The question is which of 12 crystals that contain antimony has a maximum zone-centre phonon frequency without LO shift of 417.0 cm⁻¹, within 10.0 cm⁻¹. The maximum zone-centre phonon frequency without LO shift is calculated with PET-MAD-S 1.6 in UPET, one candidate at a time. The mean atomic mass is already known for every candidate, as listed below.

```json
[
  {"candidate": "AlIn3Sb2P2 (Amm2)", "mean atomic mass (u)": 84.61},
  {"candidate": "GaBSb2 (P3m1)", "mean atomic mass (u)": 81.01},
  {"candidate": "AlIn4Sb3As2 (Cm)", "mean atomic mass (u)": 100.14},
  {"candidate": "Zr2GaSb3 (P-4m2)", "mean atomic mass (u)": 102.91},
  {"candidate": "InAlSb2 (P3m1)", "mean atomic mass (u)": 96.33},
  {"candidate": "Ge2BiSbTe5 (Cm)", "mean atomic mass (u)": 123.78},
  {"candidate": "CaZnCdSb2 (P3m1)", "mean atomic mass (u)": 92.28},
  {"candidate": "Al3In3Sb4As2 (P3m1)", "mean atomic mass (u)": 88.52},
  {"candidate": "Al2SbAs2P (Cm)", "mean atomic mass (u)": 59.42},
  {"candidate": "In2SbAs (R3m)", "mean atomic mass (u)": 106.58},
  {"candidate": "AuSbS2 (P3m1)", "mean atomic mass (u)": 95.71},
  {"candidate": "Al3In3Sb4P2 (P3m1)", "mean atomic mass (u)": 81.20}
]
```

For crystals that contain antimony, previous results suggest that the mean atomic mass and the maximum zone-centre phonon frequency without LO shift tend to move in opposite directions. So a candidate with a higher mean atomic mass is likely to have a lower maximum zone-centre phonon frequency without LO shift. Starting with AlIn3Sb2P2, the result is 352.0 cm⁻¹. We are below the target, so I chose GaBSb2, which has a lower mean atomic mass (81.01 u). The calculation gives 543.9 cm⁻¹. To bring the value down, the next candidate needs a higher mean atomic mass. That is Al3In3Sb4P2, with 81.20 u, which gives 419.5 cm⁻¹. So this crystal is the one, found after three runs.